Target density of Hf6TaNbC8 (C2/m) reached through the biaxial strain in the (001) plane

For Hf6TaNbC8 (C2/m), the biaxial strain in the (001) plane giving a density of 13.2 g/cm³ (within 0.1 g/cm³) is determined by a series of r2SCAN runs in VASP 6.6.1. Calculations are available for -4.5, -3, -1.5 and 0 % only.

The search is started at 0 %, which gives 12.4 g/cm³.

It is known that stretching a crystal usually lowers its density. As the current value is too low, -1.5 % is run next and gives 12.7 g/cm³.

A linear estimate from the last two runs places the target at about -4.0 %, so the nearest available setting, -4.5 %, is used. It gives 13.2 g/cm³.

With this, the tolerance is satisfied. In total, three runs were made.